Among 14 crystals that contain niobium, we seek a crystal whose transverse speed of sound equals 2.73 km/s to within 0.06 km/s. Candidates are calculated one after the other with PBEsol, using Quantum ESPRESSO 7.5. The candidates are listed below with their mean atomic mass, which is known beforehand.

| candidate | structure | mean atomic mass (u) |
|---|---|---|
| NbTlPt | half-Heusler | 164 |
| HfTaNbC3 | I4mm | 81 |
| Ti2NbCN2 | I4mm | 38 |
| KNbS2 | P6_3/mmc | 49 |
| NbSiC2 | P-4m2 | 36 |
| NbH2 | fluorite | 32 |
| NaNbSe2 | P6_3/mmc | 68 |
| HfNb3CN3 | Pm-3m | 64 |
| Nb3Os | Pm-3n | 117 |
| NbIr | P4/mmm | 143 |
| NbW3 | Fm-3m | 161 |
| TiNbRu6 | P4/mmm | 93 |
| NbAs | WC type | 84 |
| NbP | NiAs type | 62 |

In earlier results for crystals that contain niobium, the mean atomic mass and the transverse speed of sound mostly move in opposite directions, a higher mean atomic mass corresponding to a lower transverse speed of sound. This trend directs the search.

For NbSiC2, the first candidate, the calculation gives 3.02 km/s.

This is too high, so a crystal with a higher mean atomic mass is taken next: KNbS2, with a mean atomic mass of 49 u. It gives 3.47 km/s.

The result for KNbS2 moved away from the target, contrary to the rule of thumb, so the mean atomic mass alone does not determine the outcome. The search continues. Since the value is too high, the search moves to a higher mean atomic mass and takes NbAs (84 u), which yields 3.62 km/s.

Contrary to expectation, the calculation for NbAs moves the result away from the target. The mean atomic mass is therefore not decisive by itself. The search is continued. Since the value is too high, the search moves to a higher mean atomic mass and takes NbIr (143 u), which yields 2.77 km/s.

The crystal sought has thereby been found, after four runs in total.